We want to find the biaxial strain in the (0001) plane at which W4SeS7 (P3m1) has a strain normal to the plane of -0.164 %, within 0.030 %. The runs are done with GFN1-xTB in tblite. Keep in mind that calculations are available only at -1, -0.5, +0.5 and +1 %, so the answer has to be one of these settings.

We start at -0.5 % and obtain 0.187 %.

So far the result is too high. Recall that a crystal that is stretched in a plane usually gets thinner across it. Following that, we try +1 % next and obtain -0.328 %.

A linear estimate from the last two points puts the target near +0.52 %. We take the closest setting, +0.5 %, and obtain -0.164 %.

That is close enough to the target of -0.164 %, and the search ends after three runs.